Which of 13 crystals that contain selenium has a minimum direct gap of 0.5 eV, within 0.1 eV? Candidates are calculated one after another with optB88-vdW in VASP.

From earlier calculations, the mean nearest-neighbour distance of every candidate is already known:

| candidate | structure | mean nearest-neighbour distance (Å) |
|---|---|---|
| HgPb2SeS2 | P-3m1 | 2.9273 |
| WSeS | P6_3mc | 2.4717 |
| NaLuSe2 | R-3m | 2.8697 |
| Se2C | Pa-3 | 1.7108 |
| Se2C | Cmce | 1.7129 |
| Ga2TeSe | R3m | 2.5333 |
| Se2C | rutile | 1.7089 |
| Se2C | Pbcn | 1.7106 |
| ZrSe2 | P2_1/c | 2.6868 |
| ZrSe2 | R-3m | 2.7074 |
| SnPb5TeSe5 | P3m1 | 3.0964 |
| AlAgSeS | I2_12_12_1 | 2.3851 |
| RuSe2 | Pa-3 | 2.5042 |

For crystals that contain selenium, earlier results show that the minimum direct gap is mostly smaller where the mean nearest-neighbour distance is larger. This rule guides which candidate comes next. For Ga2TeSe, the first candidate, the calculation gives 0.3 eV. The value is below the target. A candidate with a smaller mean nearest-neighbour distance, WSeS at 2.4717 Å, gives 1.6 eV. Since the result exceeds the target, RuSe2 follows, its mean nearest-neighbour distance being larger at 2.5042 Å. The result is 0.6 eV. Here the crystal that was looked for is found, and no further candidates are needed.